## Searching among films that contain silicon for a target ionisation energy

We have 10 films that contain silicon and want one with an ionisation energy of 3.45 eV, give or take 0.20 eV. The ionisation energy is obtained from PBEsol calculations in VASP 6.6.1, for one candidate after another.

We already have the mean nearest-neighbour distance for each candidate from previous calculations:

| candidate | crystal structure | film | mean nearest-neighbour distance (Å) |
|---|---|---|---|
| CaMgSi(010) | Pnma | 11.0 Å | 2.784 |
| Cu2SiSeS2(010) | Imm2 | 22.0 Å | 2.190 |
| Si2CSO(010) | Cc | 9.3 Å | 1.767 |
| SiO2(0001) | P3_121 | 7.3 Å | 1.588 |
| Al2Si2O7(001) | C2/c | 8.8 Å | 1.643 |
| SrCaSi(010) | Pnma | 7.3 Å | 2.947 |
| CaLi4MgSi2(11-20) | R3m | 9.0 Å | 2.637 |
| SiGeO4(001) | C2 | 19.0 Å | 1.650 |
| CaLi2SiO4(100) | I-42m | 5.0 Å | 1.778 |
| Y2Si3N4O3(100) | P-42_1m | 7.6 Å | 1.732 |

In earlier results for films that contain silicon, candidates with a larger mean nearest-neighbour distance have mostly had a lower ionisation energy, which points the search in a useful direction.

The first candidate is Si2CSO(010), with an ionisation energy of 6.23 eV.

The value exceeds the target, so we turn to a crystal with a larger mean nearest-neighbour distance. For CaMgSi(010), at 2.784 Å, the result is 3.47 eV.

So this crystal is the answer, matching 3.45 eV closely enough.